## Crystals of space group P-3m1: picking one by its transverse speed of sound

Which of these 13 crystals of space group P-3m1 has a transverse speed of sound of 1.81 km/s, within 0.10 km/s? We find out by running MACE-MPA-0 in MACE on one candidate at a time. For each candidate, the mean atomic mass is already known. Here it is:

| candidate | mean atomic mass (u) |
|---|---|
| CoAg | 83.40 |
| Al3Co2Ir | 65.17 |
| Zr2GeO6 | 39.01 |
| Ga3Ag2 | 84.98 |
| ScAlCu2O4 | 32.88 |
| Li2SnN2 | 32.12 |
| ZrHf3Nb2N6 | 74.71 |
| W2TeO9 | 53.27 |
| Co2RuSi6 | 43.05 |
| CsKI2 | 106.45 |
| HfTaMoC3 | 81.90 |
| Cd2PbS3 | 88.03 |
| In2Ni3Au | 100.45 |

We lean on a trend from earlier results. In crystals of space group P-3m1, the ones with a higher mean atomic mass mostly show a lower transverse speed of sound, and that tells us where to look.

We begin with CsKI2 and get 1.26 km/s. The result is below the target, so we go for a lower mean atomic mass. With Cd2PbS3, at 88.03 u, we get 1.99 km/s. That is too high, so we pick a crystal with a higher mean atomic mass: In2Ni3Au, at 100.45 u, which gives 1.82 km/s. This crystal fits 1.81 km/s, and the search ends here after three runs.